Runs with r2SCAN in the unnamed plane-wave code are used to find the strain along [001] under uniaxial stress at which PtMo (Pmma) reaches a mean nearest-neighbour distance of 2.722 Å. A deviation of up to 0.001 Å is accepted. Calculations are available only at -1, -0.5, 0, +0.5 and +1 %.

The search starts at 0 %. The result is 2.729 Å. This is above the target. A second point is needed to see the trend. At +1 % the value is 2.722 Å. The target of 2.722 Å is reached within the tolerance. The search ends after two runs.